To find the strain along [11-20] under uniaxial stress that brings the volume per atom of Eu2TeO (R-3m) to 24.122 Å³ (within 0.010 Å³), a series of PBE calculations was run in VASP. Only the following settings can be checked: 0, +0.8, +1.6 and +2.4 %.

Starting at 0 % yields 24.079 Å³. The value so far is too low. Since stretching a crystal usually gives it more volume, the next run moves to +0.8 %, which gives 24.125 Å³. Since this is within tolerance, the search ends after two runs.